## Which value of the biaxial strain in the (001) plane gives ScPO4 (I4_1/amd) the wanted birefringence

This section finds the biaxial strain in the (001) plane that gives ScPO4 (I4_1/amd) a birefringence of 0.140, within 0.002. All runs used PBE as implemented in VASP 6.6.1. Only -1, 0, +1 and +2 % are available as settings for the runs.

Starting at 0 %, we obtain 0.153. The value is too high, and one run does not show which way to go. A run at -1 % gives 0.139. The search stops here, since the result matches 0.140 within the tolerance.